For AlGa5Sb6 (C222), the volume per atom depends on the biaxial strain in the (001) plane. The search seeks a volume per atom of 28.1 Å³, within 0.1 Å³. The calculations use UPET with PET-MAD-S 1.6. The possible settings are -4.5, -3, -1.5 and 0 %. Values between them were not calculated.

A first calculation at −4.5 % yields 27.6 Å³. The last result was too low. In general, stretching a crystal usually gives it more volume. This led to −1.5 % as the next setting, with a result of 28.6 Å³. A straight line through the last two runs reaches the target at about −3.0 %. The nearest available setting is −3 %. It gives 28.1 Å³. This is within the tolerance, and the search ended.